Search over thickness of a film with (010) faces for a target minimum direct gap in AlGaPN (Cm)

The aim is to find the thickness of a film with (010) faces at which the minimum direct gap of AlGaPN (Cm) reaches 0.84 eV, within 0.06 eV. This is determined by calculations with PBEsol in VASP 6.6.1. Only the settings 3.5, 5.2, 7 and 8.7 Å can be used for the runs.

The first setting tested was 5.2 Å, giving 1.24 eV. Being above the target, this value calls for a second run to show which way to go. At 7 Å, 0.97 eV was obtained. This moved towards the target without reaching it. Continuing in the same direction, 8.7 Å gave 0.81 eV. The required value of 0.84 eV is reproduced within the tolerance. No further settings were tried.